Among 8 crystals of four elements, a crystal with a density of 5.7 g/cm³, within 0.2 g/cm³, was sought. Candidates were calculated one after another using PBE in Quantum ESPRESSO 7.5.

Values of mean atomic mass, available in advance for all candidates, are listed here.

| candidate | structure | mean atomic mass (u) |
|---|---|---|
| ZrHfAsC | P3m1 | 89 |
| CuPtIrRu | P4mm | 138 |
| TiNbCo9W | P4mm | 71 |
| BaSrZr2O6 | Pmn2_1 | 50 |
| K2MnAuCl6 | P-3m1 | 54 |
| ZrSi2GeO8 | P2/m | 29 |
| CoHgAsBr | P3m1 | 104 |
| GaInAsN | R3m | 68 |

The choice was guided by earlier results for crystals of four elements: in most of them, a higher mean atomic mass came with a higher density.

CoHgAsBr was calculated first and gave 7.3 g/cm³. The value was too high. The search moved to a lower mean atomic mass with ZrHfAsC (89 u), which gave 9.1 g/cm³. Contrary to the rule of thumb, ZrHfAsC moved the result away from the target. This showed that mean atomic mass alone did not decide the outcome, and the search went on. To bring the value down toward the target, K2MnAuCl6 was taken next for its lower mean atomic mass of 54 u. The result was 3.3 g/cm³. The last two results, joined by a straight line, suggested a mean atomic mass of about 68 u. The next run was therefore for GaInAsN, at 68 u, and gave 5.7 g/cm³. This crystal met the tolerance, and the search ended with it. In total, four runs were made.